Calculations with MACE-MPA-0 in MACE 0.3.16 are carried out at several values of the biaxial strain in the (010) plane until the density of Ni5PtSi4Ge2 (Pm) lies within 0.010 g/cm³ of 8.237 g/cm³. The available runs are limited to the settings -1.5, 0, +1.5 and +3 %.

The search begins at 0 %, which gives 8.173 g/cm³. The value so far is too low. Since stretching a crystal usually lowers its density, the next setting is −1.5 %, which gives 8.241 g/cm³. The result meets the target within the tolerance, and the search stops here, after two runs. The runs, interpolated, put exactly 8.237 g/cm³ at a setting of about −1.41 %.